## The ionisation energy across films with (110) faces: finding a match to a target

Using LAK in VASP 6.6.1, we calculate the ionisation energy of 10 films with (110) faces one at a time until one comes to 7.1 eV, within 0.2 eV. The crystal structures had been relaxed beforehand with a different method, r2SCAN.

The band gap of each candidate is known from earlier calculations and is listed below.

| candidate | crystal structure | film | band gap (eV) |
|---|---|---|---|
| LiCl(110) | rock salt | 14.3 Å | 5.829 |
| TiCoBi(110) | half-Heusler | 10.5 Å | 0.384 |
| ScNiSb(110) | half-Heusler | 12.8 Å | 0.211 |
| Nb2O5(110) | C2/m | 11.0 Å | 2.849 |
| Ca2AuBi(110) | Heusler | 10.6 Å | 0.239 |
| TaAlO4(110) | I4_1md | 6.9 Å | 4.056 |
| SnPbTe2(110) | P4/mmm | 6.4 Å | 0.918 |
| NbN(110) | I4_1md | 7.1 Å | 0.215 |
| SnSeS(110) | Imma | 5.3 Å | 1.466 |
| SrCaTe2(110) | P4/mmm | 19.4 Å | 2.280 |

For films with (110) faces, previous results suggest that the ionisation energy is mostly higher where the band gap is larger. The choice is guided by this.

We calculate NbN(110) first and obtain 2.8 eV. That is too low, so next we take a crystal with a larger band gap: TaAlO4(110), whose band gap is 4.056 eV. It gives 8.4 eV. From a straight line through the last two results, the target should lie at a band gap of about 3.164 eV. Among the remaining crystals, Nb2O5(110) is closest with 2.849 eV. Its result is 7.0 eV. This is the crystal we were looking for, and the search ends here.